We searched for the biaxial strain in the (001) plane that brought the electronic permittivity of BaTiO3 (P4mm) to 6.148, to within 0.030, using PBEsol calculations in VASP. Only a fixed set of settings was available for the simulations: -2, -1, 0, +1 and +2 %.

The initial run was made at 0 % and gave 6.284. The value was above the target, but one run gave no direction, so the next was made at +2 %, giving 6.540. A straight line through the last two runs reached the target at about -1.1 %. The nearest available setting was -1 %, which gave 6.152. The search stopped at -1 %, where the value of 6.152 met the target. It had taken three runs.